We determine the biaxial strain in the (111) plane for which the mean nearest-neighbour distance of CoP3 (Im-3) comes to 2.2124 Å, within 0.0010 Å, by a sequence of calculations with PET-MAD-S 1.6 in UPET 0.3.1. At settings other than -0.75, 0, +0.75 and +1.5 %, no runs could be done.

The search begins at 0 %, where the result is 2.2252 Å.

It is known that stretching a crystal usually moves its atoms apart. With the current value too high, the search therefore moves to -0.75 %, where the result is 2.2125 Å. The result therefore agrees with the target of 2.2124 Å within the tolerance, and no further run is needed.